Which of 13 crystals of three elements has a transverse speed of sound of 2.67 km/s, within 0.08 km/s? The transverse speed of sound was calculated for one candidate at a time with PBEsol in VASP.

The mean atomic mass is available for all candidates and is tabulated here.

```
candidate         structure  mean atomic mass (u)
Be2HgS3                P3m1                 52.47
Ba3PbSe4              Pm-3m                116.88
GaBSb2                P-4m2                 81.01
In4SbP3               P-43m                 84.25
CaAuSb             P6_3/mmc                119.60
Hf2CoPd             Heusler                130.58
KTaO3                   R-3                 53.61
Y2Si2O7                C2/m                 31.45
YInO3                   R32                 50.34
LuNi2Sn             Heusler                102.77
ZrHfC2               P4/mmm                 73.43
CoSbS                 P2_13                 70.92
RuPbO3     cubic perovskite                 71.25
```

Earlier results for crystals of three elements show that those with a higher mean atomic mass mostly have a lower transverse speed of sound. This tendency guides the choice of the next candidate.

The value obtained for ZrHfC2, the starting candidate, is 4.29 km/s.

As the result exceeds the target, the search moves to a higher mean atomic mass. The next candidate, Hf2CoPd (130.58 u), yields 1.62 km/s.

Linear estimate from the last two points: target at a mean atomic mass of about 108.11 u. Closest remaining candidate: LuNi2Sn, at 102.77 u. Result: 2.09 km/s.

To raise the result, a candidate with a lower mean atomic mass is needed. GaBSb2, at 81.01 u, gives 2.70 km/s.

This is the crystal that was looked for, and the search concludes after four runs.